**Finding a target volume per atom among crystals that contain arsenic**

Which of 11 crystals that contain arsenic has a volume per atom of 21.53 Å³, within 0.50 Å³? The volume per atom is calculated for one candidate at a time with PBE in VASP 6.6.1.

For all candidates, the mean atomic mass is known beforehand:

```
candidate	structure	mean atomic mass (u)
AlGa2As3	P6/mmm	65
AsSe4	I4/m	78
KHfAs	P4/mmm	98
In2BAs3	P-6m2	78
GaAs	wurtzite	72
AlIn2As3	I-4m2	80
BAs	P4_2/mnm	43
AlAs2	R-3m	59
Sc2As3Se3	R-3m	69
SiAs3	Pm-3n	63
B3As	Cu3Au type	27
```

Trend from earlier results, limited to crystals that contain arsenic: higher mean atomic mass, mostly larger volume per atom. Candidates are picked accordingly.

1. The search starts with SiAs3, which gives 18.78 Å³.
2. The value is below the target, so Sc2As3Se3 comes next. Its mean atomic mass, 69 u, is higher, and its result is 21.81 Å³.

This crystal meets the criterion, so no further candidates are checked.